The target is a volume per atom of 24.45 Å³ for In2BAs3 (P3m1), within 0.01 Å³. I varied the strain along [0001] under uniaxial stress and calculated each setting with MACE-MPA-0 in MACE. The runs are limited to -1, -0.5, 0, +0.5 and +1 %.

Starting at +0.5 %, I got 24.59 Å³. The current value is too high. The relevant fact here is that stretching a crystal usually gives it more volume. Following it, the next setting is 0 %. That run gives 24.54 Å³.

A linear estimate through the last two runs points to about -0.90 %. -1 % is the nearest setting available, and it gives 24.43 Å³. Since the target falls between -1 % and 0 %, I tried -0.5 %. That gives 24.48 Å³. No setting meets the tolerance. -1 % and -0.5 % are neighbours, and the target of 24.45 Å³ falls between their results. Both miss it by too much. The nearest is -1 % at 24.43 Å³. Interpolating linearly, the target would be reached near -0.80 %.